# Setting the volume per atom of Hg3Te2Se (I-4m2) through the pressure

Which pressure gives Hg3Te2Se (I-4m2) a volume per atom of 32.493 Å³, within 0.300 Å³? Runs with PBEsol in CP2K 2026.2 settle the question. Calculations are available only at the following settings: 0, 2, 4 and 6 GPa.

The first run, at 0 GPa, gives 33.320 Å³.

The result is too high, and because pressure lowers the volume per atom, the next setting is 2 GPa. It yields 31.989 Å³. No available setting meets the target of 32.493 Å³. The results for the neighbouring settings 0 GPa and 2 GPa bracket it, but neither lies within the tolerance. The closest is 2 GPa, with 31.989 Å³. A straight line between the two results reaches the target at about 1.2 GPa.